**Tuning the product of resistivity and mean free path of ZrC (rock salt) through the biaxial strain in the (001) plane**

The question here is which biaxial strain in the (001) plane brings the product of resistivity and mean free path of ZrC (rock salt) to 33.128 ×10⁻¹⁶ Ω m² within 0.050 ×10⁻¹⁶ Ω m². It is answered with r2SCAN calculations in the unnamed plane-wave code. At settings other than -1.5, 0, +1.5 and +3 %, no runs could be done.

We start at 0 %, which gives 32.411 ×10⁻¹⁶ Ω m². Too low so far, and with only one run the direction is not known. A second run at -1.5 % gives 32.202 ×10⁻¹⁶ Ω m². The direction was wrong. A run on the other side, at +1.5 %, gives 33.107 ×10⁻¹⁶ Ω m². The difference from the target is within the tolerance, and the search was complete after three runs.